### Matching a target formation energy within crystals of space group P6_3/m

This entry searches 11 crystals of space group P6_3/m for one whose formation energy is 0.15 eV/atom to within 0.02 eV/atom. Candidates are calculated one after another with PET-MAD-S 1.6, using UPET.

The following table gives, for each candidate, the volume per atom obtained in earlier calculations.

| candidate | volume per atom (Å³) |
|---|---|
| Ge3As4 | 27.058 |
| Ti4Al3 | 16.376 |
| Lu3Ru2 | 22.087 |
| Ge3P4 | 23.771 |
| Sc3Ru2 | 19.810 |
| Sn3Sb4 | 39.382 |
| Hf3Ru2 | 19.473 |
| Sn3P4 | 29.654 |
| Ge3N4 | 12.308 |
| Ge3Sb4 | 34.023 |
| Sn3As4 | 32.987 |

For crystals of space group P6_3/m, earlier calculations indicate that where the volume per atom is larger, the formation energy is mostly higher as well. This trend steers the search. The search opens with Sc3Ru2, for which the result is -0.30 eV/atom. That is too low, so a crystal with a larger volume per atom is chosen next: Sn3As4, whose volume per atom is 32.987 Å³. It gives 0.16 eV/atom. The result lies within the allowed deviation from the target, and this crystal ends the search.